This memo tracks a search: for ZnS (zinc blende), what pressure brings the mean nearest-neighbour distance to 2.310 Å within 0.004 Å? Each run uses PET-OMat-S in UPET. For this study, runs are limited to 0, 2.5, 5, 7.5 and 10 GPa, with nothing in between.

The first run, at 0 GPa, gives 2.359 Å. So far the result is too high. We know that pressure usually brings the atoms closer together, so that points to 2.5 GPa as the next setting. It gives 2.333 Å. From the last two runs, a linear estimate lands at about 4.7 GPa. The closest setting we can use is 5 GPa. Result: 2.310 Å. The search ends here, since this is within the tolerance. Total: three runs.

Here is the full list of runs described above, in order:

```
pressure (GPa)  mean nearest-neighbour distance (Å)
0                                             2.359
2.5                                           2.333
5                                             2.310
```